**Crystals of space group Pm-3m: matching a target formation energy**

The task is to find which of 8 crystals of space group Pm-3m has a formation energy of −0.896 eV/atom, within 0.050 eV/atom. The formation energy is calculated for one candidate at a time, with vdW-DF-cx in SIESTA 5.4.2. For all candidates, the mean atomic mass is known in advance. The values follow.

```
candidate  mean atomic mass (u)
Ca3SbN                     51.2
HfTa3C4                    96.2
Ba3PbO                    127.0
NaLi3H4                     6.0
Ca3PbO                     68.7
Sr3PbO                     97.2
Na3LiH4                    10.0
Ca3BiN                     68.6
```

Among crystals of space group Pm-3m, a higher mean atomic mass mostly goes with a lower formation energy. Earlier results show this. The choice of candidate follows from it.

The first candidate is Sr3PbO. Its formation energy comes out at −1.717 eV/atom.

The result is below the target. So a crystal with a lower mean atomic mass comes next: Ca3SbN, at 51.2 u. It yields −1.376 eV/atom.

The result is too low. Next comes Na3LiH4, with a lower mean atomic mass of 10.0 u. Its value is −0.313 eV/atom.

The search ends without a match. The results so far and the search rule put the wanted mean atomic mass between 10.0 u and 51.2 u. No untried candidate falls in that range. The closest result came from Ca3SbN, at −1.376 eV/atom. The search took three runs.